Search among films that contain silicon for a target work function

We search 13 films that contain silicon for a work function of 4.741 eV within 0.060 eV. The work function of each candidate is calculated separately with PBE in VASP 6.6.1. For each candidate, the mean nearest-neighbour distance has been calculated before. These values are summarised in the table that follows.

| candidate | crystal structure | film | mean nearest-neighbour distance (Å) |
|---|---|---|---|
| Ti2SiB(110) | – | 7 Å, B at the surface | 2.276 |
| ZrTiSi4(010) | Amm2 | 7.2 Å | 2.501 |
| NiPtSi2(100) | Pmn2_1 | 8.8 Å | 2.327 |
| NiPdSi2(100) | P2_1 | 9.1 Å | 2.372 |
| HfTiSi4(001) | – | 9 Å, Hf at the surface | 2.584 |
| ZrTiSi2Ge2(100) | C2 | 6.6 Å | 2.596 |
| NiSi(001) | Pnma | 8.5 Å | 2.284 |
| CoSi2(111) | fluorite | 9.3 Å | 2.307 |
| VNiSi(110) | half-Heusler | 5.8 Å | 2.317 |
| ZrSiGe(010) | Fdd2 | 9.1 Å | 2.613 |
| CoPtSiGe(100) | P2_1 | 14.4 Å | 2.374 |
| TiTaSiGe(100) | Pmmn | 3.6 Å | 2.584 |
| BaSi(100) | – | 8 Å, Ba at the surface | 2.917 |

Among films that contain silicon, a larger mean nearest-neighbour distance mostly goes with a smaller work function. This is known from earlier results. We use it to choose the next candidate.

For BaSi(100), the first candidate, the work function is 3.086 eV.

Too low a result calls for a smaller mean nearest-neighbour distance. The candidate CoPtSiGe(100), at 2.374 Å, gives 4.661 eV.

A straight line through the last two results puts the target at a mean nearest-neighbour distance of about 2.346 Å. Of the remaining candidates, NiPtSi2(100) comes nearest, with 2.327 Å. It gives 4.879 eV.

A linear estimate from the last two results places the target near a mean nearest-neighbour distance of 2.357 Å. The closest remaining candidate is NiPdSi2(100), at 2.372 Å, which gives 4.875 eV.

The search ended without a match after four runs. Based on the results so far and the search rule, the sought crystal should have a mean nearest-neighbour distance between 2.372 Å and 2.374 Å. None of the untried candidates falls in this range. The closest result was that of CoPtSiGe(100), with 4.661 eV.